Which of 10 crystals that contain oxygen has a volume per atom of 27.3 Å³, within 0.7 Å³? To answer this, PBE calculations in VASP 6.6.1 were run for one candidate at a time.

The candidates and their known mean atomic masses are listed below.

| candidate | mean atomic mass (u) |
|---|---|
| MgHfO (P4mm) | 73 |
| Pr4O (P1) | 116 |
| Ge3SnO8 (Cmmm) | 39 |
| Sn2TeO (P4/mmm) | 95 |
| Ta3PbO (P4/mmm) | 153 |
| CeHf3O8 (P4/mmm) | 67 |
| ZnO (P1) | 41 |
| CeHf2O6 (P-3m1) | 66 |
| CaNb2O5 (P6mm) | 38 |
| Be3GeO (Pm-3m) | 23 |

The choice of candidates followed a trend seen in earlier results for crystals that contain oxygen: where the mean atomic mass was higher, the volume per atom was mostly larger as well.

The first calculation, for CeHf2O6, returned 11.8 Å³.

Below target, so the search moved to a higher mean atomic mass: Ta3PbO (153 u) gave 27.1 Å³.

The search ended with Ta3PbO, which gave 27.1 Å³ and met the target.